### Determining the pressure needed for a given density of Li2Be2TeC (P4mm)

Our question concerns Li2Be2TeC (P4mm): for which pressure is its density equal to 4.14 g/cm³, within a tolerance of 0.05 g/cm³? We answer it by calculation, using GPAW with PW91. In the present case, a calculation can be run at 0, 5, 10, 15 and 20 GPa only.

A first calculation is made at 0 GPa. The result is 3.58 g/cm³.

The value so far is too low. We know that pressure raises the density, so the next setting to try is 10 GPa. It gives 4.12 g/cm³.

The value agrees with the target of 4.14 g/cm³ within the tolerance, which concludes the search after two runs.